### Young's modulus among crystals of space group R3m

This section looks for a Young's modulus of 211 GPa, to within 7 GPa, among 10 crystals of space group R3m. The Young's modulus of each candidate is computed separately with PBEsol in the unnamed code.

The following table gives each candidate with its volume per atom, taken from earlier calculations.

```
candidate    volume per atom (Å³)
Al4SbAs2P                  23.683
RbLuAsI                    32.871
NbAlC                      12.452
CuGePS                     18.437
Zn2Cd3Te3S2                27.763
Ga5SbAs3P                  23.276
In7Sb6As                   33.691
Ga2In5P7                   23.872
AlIn4N5                    14.462
Mg4ZnCd3Te8                32.944
```

The choice is guided by earlier results for crystals of space group R3m, in which a larger volume per atom mostly coincides with a lower Young's modulus.

We start with NbAlC, which gives 330 GPa. This is too high, so a crystal with a larger volume per atom is next: Ga5SbAs3P, with a volume per atom of 23.276 Å³. It gives 98 GPa. Joining the last two results by a straight line gives about 18.004 Å³ as the volume per atom for the target. CuGePS, with 18.437 Å³, is nearest among those left and gives 107 GPa. This lies below the target. With its smaller volume per atom of 14.462 Å³, AlIn4N5 is calculated next and gives 153 GPa. For the target of 211 GPa, the computed values and the search rule place the required volume per atom between 12.452 Å³ and 14.462 Å³. No remaining candidate has volume per atom in this range, so the search was stopped after four runs. The nearest value obtained was 153 GPa, for AlIn4N5.